# Matching a wanted volume per atom among crystals of two elements

The search covers 14 crystals of two elements, looking for one with a volume per atom of 8.6 Å³, within 1.0 Å³. Each candidate is calculated separately with PBE in VASP 6.6.1. What is known in advance is the mean atomic mass of each candidate, given in the following table.

| candidate | mean atomic mass (u) |
|---|---|
| B6C (Fm-3m) | 10.98 |
| Cs4Zn (Pm-3m) | 119.40 |
| Al2W3 (P-6m2) | 121.10 |
| Bi2S3 (P-6m2) | 102.83 |
| CaO (zinc blende) | 28.04 |
| NaV (rock salt) | 36.97 |
| ZnC4 (P6/mmm) | 22.68 |
| RbAg4 (Pm-3m) | 103.39 |
| SnO (C2/m) | 67.35 |
| PbTe2 (C2/m) | 154.13 |
| MnSb2 (Pn-3m) | 99.49 |
| PC2 (Pnnm) | 18.33 |
| Ti3Si8 (P-1) | 33.48 |
| Nb3As2 (R-3m) | 85.71 |

Among crystals of two elements, a higher mean atomic mass has mostly gone with a larger volume per atom in earlier results, and the search uses this to pick candidates.

For MnSb2, the first candidate, the result is 27.9 Å³.

Since the result is too high, the search turns to SnO, whose mean atomic mass is lower at 67.35 u. Its result is 19.0 Å³.

If the last two results are joined by a straight line, the target falls at a mean atomic mass of roughly 29.79 u. Of the remaining crystals, CaO (28.04 u) is nearest, and it yields 18.1 Å³.

The result is too high. Aiming lower, we pick a candidate with a lower mean atomic mass, namely B6C with 10.98 u, and obtain 6.4 Å³.

The last two results, taken along a straight line, suggest a mean atomic mass of about 14.19 u. Among the remaining candidates, PC2 with 18.33 u lies closest. Its result is 8.1 Å³.

After five runs, PC2 delivers 8.1 Å³, which meets the target of 8.6 Å³.